SiGeSn2O8 (Cmmm): adjusting the pressure to reach a set mean nearest-neighbour distance

The task in this exercise is to find the pressure that brings the mean nearest-neighbour distance of SiGeSn2O8 (Cmmm) to 1.8791 Å, to within 0.0010 Å, using SevenNet-0 as implemented in SevenNet 0.13.0. Calculations are available only at the following settings: 0, 2, 4 and 8 GPa.

At 0 GPa, the first result is 1.8853 Å. Recall that pressure usually brings the atoms closer together. The value so far being too high, the next run takes 4 GPa, and the result is 1.8739 Å. The linear estimate from the last two runs is about 2.2 GPa. Taking the nearest setting, 2 GPa, we find 1.8795 Å. That value lies close enough to the target of 1.8791 Å, and the search stops after three runs.